The aim is to find, among 13 crystals that contain nitrogen, one with an effective hole mass of 0.543 mₑ, give or take 0.020 mₑ. Candidates are calculated one by one with PBE+D3 in CP2K. Earlier calculations already give the band gap of each candidate:

```
candidate  structure  band gap (eV)
MgGeN2        Pna2_1          2.635
SrMg2N2        P-3m1          1.644
Ge2N2O          Imm2          2.595
Al2GaP2N       I-4m2          0.378
MgGeSn2N4         C2          0.832
CuCSN            R3m          2.106
CuTeCN           R3m          1.287
CaMg2N2        P-3m1          1.919
Ga3AlN4           Pm          2.241
InAlN2           R3m          0.531
BN          wurtzite          5.231
GaAl3N4           Cm          3.578
Al6GaN7          R3m          2.832
```

In earlier results for crystals that contain nitrogen, a larger effective hole mass mostly came with a larger band gap, so the band gap serves as a guide.

The first candidate is CaMg2N2, with an effective hole mass of 0.431 mₑ. That is too low, so a crystal with a larger band gap is next: Ga3AlN4, whose band gap is 2.241 eV. It gives 0.533 mₑ. This crystal fits the target, and the search ends here.